# Finding the share of Se replaced by Te for a target effective hole mass in Pb2SeS (single layer)

The question is at which share of Se replaced by Te the effective hole mass of Pb2SeS (single layer) reaches 0.366 mₑ, within 0.020 mₑ. Calculations with r2SCAN in VASP answer it. The only settings that can be computed are 0, 25, 50 and 100 %.

A first calculation at 25 % yields 0.311 mₑ.

The value so far is too low. The direction of change is not yet known. A run at 100 % is made to find it. It gives 0.433 mₑ.

By a linear estimate, the target lies at about 59 %. We take the nearest available setting, 50 %. The result is 0.423 mₑ.

Between 25 % and 50 % the result passes the target of 0.366 mₑ. Neither of these neighbouring settings lands within the tolerance. There is no further setting between them. The closest is 25 %, giving 0.311 mₑ. Linear interpolation places the target at about 37 %.